Among 10 crystals that contain copper, we look for a density of 6.09 g/cm³, within 0.20 g/cm³. Calculations with LDA in CP2K 2026.2 test the candidates one after another.

The table lists the known mean atomic mass of each candidate:

```
candidate           mean atomic mass (u)
Al8Ni6CuAg (Cmmm)                   46.2
Cu2AgSn (Pmm2)                      88.4
AlCuTe2 (Amm2)                      86.4
ScCu3 (I4/mmm)                      58.9
NiCu2Ag3Sn2 (R3m)                   93.4
NiCu5Sn2 (Pmm2)                     76.7
KNa2CuO2 (I4mm)                     30.1
CuO (zinc blende)                   39.8
ZrZnCu2 (Heusler)                   70.9
NiCu2Ag3Sn2 (Pmm2)                  93.4
```

The choice is guided by earlier results. In crystals that contain copper, a higher mean atomic mass mostly comes with a higher density. For ScCu3, the first candidate, the calculation gives 7.39 g/cm³. Above target, so the search turns to a lower mean atomic mass. Al8Ni6CuAg has 46.2 u and gives 6.45 g/cm³. By a straight line through the last two points, the target needs a mean atomic mass near 41.3 u. CuO is closest, at 39.8 u, and gives 6.09 g/cm³. That is close enough to 6.09 g/cm³. The search ends after three runs.